**Selecting a crystal by elastic constant C33 among crystals that contain phosphorus**

We seek, among 9 crystals that contain phosphorus, one whose elastic constant C33 is 188.42 GPa within 5.00 GPa, calculating the elastic constant C33 of one candidate at a time with PBE in GPAW. Earlier calculations give the following values of volume per atom for the candidates.

| candidate | structure | volume per atom (Å³) |
|---|---|---|
| Al2AsP | P-4m2 | 22.2 |
| Al4SbAsP2 | P-42m | 23.7 |
| Al3As2P | P3m1 | 22.7 |
| TaNbPC | P-6m2 | 16.5 |
| Ga2AsP | R3m | 22.6 |
| KNa2PS4 | I-42m | 25.7 |
| ZnSnP2 | I-42d | 23.2 |
| Mg2CdPI2Cl | P4/mmm | 27.0 |
| BaAl2P2 | P6_3/mmc | 24.6 |

Trend for crystals that contain phosphorus from earlier results: larger volume per atom, mostly lower elastic constant C33. The candidates are chosen accordingly.

The first candidate is KNa2PS4. Its elastic constant C33: 25.60 GPa. Since the last result is too low, the next candidate has a smaller volume per atom: Al2AsP, at 22.2 Å³, giving 113.78 GPa. Too low. Next candidate, smaller in volume per atom: TaNbPC (16.5 Å³), with 502.45 GPa. Result: no crystal found. From the results so far and the rule that guided the search, the wanted crystal should have a volume per atom between 16.5 Å³ and 22.2 Å³. No untried candidate lies in this interval. Closest result: Al2AsP, with 113.78 GPa.